Calculations with PBE (VASP 6.6.1) are used to find the thickness of a film with (0001) faces that brings the minimum direct gap of SiO2 (P3_121) to 3.713 eV, within 0.009 eV. Calculations are available only at the following settings: 7.4, 9.2, 11 and 12.9 Å.

The first run, at 11 Å, gives 3.681 eV. Too low. To determine the trend, a second run is made at 7.4 Å, yielding 3.534 eV. The last step moved away from the target. The next run, on the other side, at 12.9 Å, gives 3.710 eV. This lies within the tolerance, and the search ends.